Among 12 crystals of the CsCl type, we look for a bulk modulus of 165.6 GPa within 5.0 GPa, computing each candidate with PET-MAD-S 1.6 in UPET 0.3.1.

The following table gives the volume per atom of the candidates, as obtained in earlier calculations.

| candidate | volume per atom (Å³) |
|---|---|
| YZn | 22.7 |
| RuSi | 12.4 |
| CsBr | 40.4 |
| AlRh | 13.2 |
| LiSc | 21.2 |
| LaTe | 30.8 |
| BeAu | 13.0 |
| YCd | 26.1 |
| TiRu | 14.5 |
| LuMg | 25.5 |
| YHg | 25.7 |
| LaHg | 29.7 |

Among crystals of the CsCl type, a larger volume per atom has mostly gone together with a lower bulk modulus in earlier results, and the search makes use of this.

The search opens with LiSc. Its bulk modulus is 55.4 GPa.

To raise the result, we pick RuSi, whose volume per atom is smaller at 12.4 Å³. The calculation gives 228.3 GPa.

A linear estimate from the last two results places the target near a volume per atom of 15.6 Å³. We take TiRu, the closest remaining candidate at 14.5 Å³, and obtain 167.2 GPa.

With its value inside the tolerance around the target of 165.6 GPa, this crystal completes the search after three runs.